We ask at which pressure the mean nearest-neighbour distance of Cs2InAuCl6 (Pmn2_1) reaches 2.6158 Å, within 0.0070 Å, and answer with PET-OMat-S calculations in UPET. Runs are available at 0, 2, 4 and 8 GPa and at no other setting.

At 0 GPa, the first calculation yields 2.6965 Å.
It is known that pressure usually brings the atoms closer together. As the present result is too high, the search continues with 2 GPa and finds 2.6589 Å.
The last two runs define a straight line that hits the target at about 4.3 GPa. We calculate at the nearest available setting, 4 GPa, which gives 2.6354 Å.
The step helps but not enough. A run further on, at 8 GPa, returns 2.6017 Å.
Between 4 GPa and 8 GPa, two adjacent settings, the result passes through 2.6158 Å. Neither setting comes within the tolerance, and the search ends here. 8 GPa lies closest with 2.6017 Å. A straight line through both results meets the target at about 6.3 GPa.